We look for a crystal among 11 sheets that contain oxygen with an ionisation energy of 8.493 eV, to within 0.300 eV. Each candidate is calculated separately, using optB88-vdW in SIESTA. We start from the mean nearest-neighbour distance of the candidates, taken from earlier calculations and collected in the table below.

```
candidate,form,mean nearest-neighbour distance (Å)
Cs2O,single layer,2.843
K2O,single layer,2.625
Zr2HfSnO8,single layer,2.119
MoBr2O2,single layer,2.055
ZrSnO4,single layer,2.130
SnO,2 layers,2.191
MoO3,2 layers,1.785
InClO,single layer,2.310
Tl2O,single layer,2.585
SnO2,3 layers,2.144
ZrHfO4,single layer,2.109
```

Among sheets that contain oxygen, a larger mean nearest-neighbour distance has mostly gone with a lower ionisation energy in earlier results, and the search uses this to choose the next candidate.

For the first candidate, MoBr2O2, the calculation gives 6.712 eV. That is too low, so the next candidate has a smaller mean nearest-neighbour distance: MoO3, with 1.785 Å. It gives 8.521 eV. This crystal therefore meets the target of 8.493 eV, and the search is complete after two runs.